A crystal with a Fermi velocity of 4.11 ×10⁵ m/s, within a tolerance of 0.10 ×10⁵ m/s, is sought among 10 crystals that contain chlorine. Calculations are performed one crystal at a time, with LDA in GPAW. These calculations start from structures relaxed with a different method, rev-vdW-DF2. The mean atomic mass of each candidate is already known and is listed below.

| candidate | mean atomic mass (u) |
|---|---|
| Fe2PCl (P4mm) | 44.53 |
| Au2ICl (Amm2) | 139.07 |
| FeCl2 (CdI2 type) | 42.25 |
| Cu2AsCl (P4mm) | 59.37 |
| Ni2AsCl (P4mm) | 56.94 |
| CuCl2 (R-3m) | 44.82 |
| Fe2AsCl (P4mm) | 55.52 |
| SnPbSbCl (Amm2) | 120.78 |
| NbBiCl (P3m1) | 112.45 |
| FeCl2 (R-3m) | 42.25 |

Among crystals that contain chlorine, a higher mean atomic mass has mostly been found together with a higher Fermi velocity in earlier results, and the search is guided accordingly. The search begins with FeCl2 (R-3m), giving 1.39 ×10⁵ m/s. As the last result is too low, NbBiCl, with a higher mean atomic mass (112.45 u), was calculated next and gave 4.16 ×10⁵ m/s. The result lies within the tolerance, and the crystal is taken as the one that was looked for.